At which strain along [001] under uniaxial stress does AlCo (CsCl type) have a volume per atom of 11.269 Å³? A deviation of up to 0.007 Å³ is accepted. The search uses PET-MAD-S 1.6 calculations run in UPET 0.3.1. Calculations can be performed at 0, +0.75, +1.5 and +2.25 % and at no other setting.

A first run at 0 % gives 11.219 Å³. The current value is too low. It is known that stretching a crystal usually gives it more volume. The next setting is chosen on that basis. The run uses +1.5 %. It gives 11.315 Å³. Drawing a straight line through the last two runs puts the target at about +0.78 %. The run is made at +0.75 %, as close as possible. It gives 11.267 Å³. This lies within the tolerance. The search ends after three runs.